Searching among crystals that contain copper for a crystal with a chosen Debye temperature

Target for this search: a Debye temperature of 205 K, within 9 K, among 12 crystals that contain copper. Candidates are calculated in turn with PET-OMat-S in UPET.

Listed here is volume per atom for the candidates, as found in earlier calculations.

```
candidate              volume per atom (Å³)
CuPtSeO (R3m)                          14.7
CuAgSn (half-Heusler)                  19.8
NiCuAgSn (Pmmm)                        15.4
Al2NiCu2Rh3 (Fmm2)                     13.1
Al4Co2CuRu (I4/mmm)                    12.5
NiCu2Ir2Ru3 (C222)                     13.2
CuPd2Sb (P3m1)                         17.4
AlCuPt2 (P3m1)                         14.5
CuAgSnBi (P3m1)                        23.2
In2CuSn (P4/mmm)                       22.7
Cu4Ag3 (I4/mmm)                        14.4
TiNb3Al2Cu6 (P-3m1)                    14.5
```

For crystals that contain copper, earlier results indicate that Debye temperature mostly falls where volume per atom is larger. The search uses this to pick candidates.

The search begins with NiCuAgSn, which gives 257 K. Too high. Next is CuPd2Sb, whose volume per atom of 17.4 Å³ is larger, with a result of 202 K. This crystal is the one that was looked for, and the search ends here.